Question: at which share of Ga replaced by Al does the lattice parameter a of GaCo (CsCl type) reach 2.859 Å, within 0.002 Å? Answered by calculations with PET-OMat-S in UPET 0.3.1. Only the following settings are open for runs: 0, 25, 50, 75 and 100 %.

Run 1, at 25 %, gives 2.874 Å.

Above target. To find the direction, a second run at 75 %: 2.858 Å.

That meets the target 2.859 Å within tolerance. Search stopped after two runs.